## Adjustment of the band gap of GeS (single layer) by variation of biaxial strain in its plane

At which biaxial strain in its plane does GeS (single layer) attain a band gap of 1.76 eV, within 0.01 eV? The question was addressed by a series of PBE calculations in FLEUR MaX-R8.1. Calculations are available only at -0.5, 0, +0.5 and +1 %.

The first run, at 0 %, gave 1.72 eV.

Being below the target, this value calls for a second run to show which way to go. At -0.5 %, 1.65 eV was obtained.

Joining the last two results by a straight line puts the target at roughly +0.29 %. At +0.5 %, the nearest available setting, the result was 1.79 eV.

It was found that 1.76 eV falls between the results for 0 % and +0.5 %, which are neighbouring settings, while neither result is within the tolerance. The search was therefore ended without a match. +0.5 % is the closest, at 1.79 eV. A linear estimate places the target at about +0.29 %.